The task is to find the biaxial strain in the (001) plane at which the mean nearest-neighbour distance of Sr2ScReO6 (Fm-3m) reaches 2.1250 Å, within 0.0004 Å. Calculations with PBEsol in GPAW 26.7.0 answer it. Settings are fixed in advance. They are 0, +0.75, +1.5 and +2.25 %, and runs are possible at these only.

At 0 %, the first calculation gives 2.1221 Å. The value so far is too low. It is known that stretching a crystal usually moves its atoms apart. The next setting is therefore +0.75 %. It gives 2.1250 Å. That is close enough to 2.1250 Å. No further runs are needed.